## Which pressure gives Al2SbP (P4/mmm) the wanted lattice parameter c

The target is a lattice parameter c of 5.26 Å for Al2SbP (P4/mmm), with a tolerance of 0.01 Å. The setting varied is pressure. Each run is a PBEsol calculation in GPAW 26.7.0. The choice of setting is limited to 0, 1.5, 3 and 6 GPa.

The first run, at 0 GPa, gives 5.37 Å. The value so far is too high. It is known that pressure usually shortens the lattice parameters. The next setting is therefore 1.5 GPa. It gives 5.34 Å. The next setting comes from a straight line through the last two runs, which gives about 5.5 GPa. The nearest available choice is 6 GPa. The run there gives 5.26 Å. The result meets the target within the tolerance. No further runs are needed.